The Drude plasma energy of HfTe2 (CdI2 type) should come to 2.891 eV, within 0.070 eV. The pressure that achieves this is sought with PBE+D3(BJ) in GPAW. Runs are possible only at 0, 2, 4, 6 and 8 GPa.

The first run, at 4 GPa, gives 3.752 eV. The value exceeds the target. To find the direction, a second run is made at 0 GPa. Result: 2.920 eV. This lies within the tolerance. Done in two runs.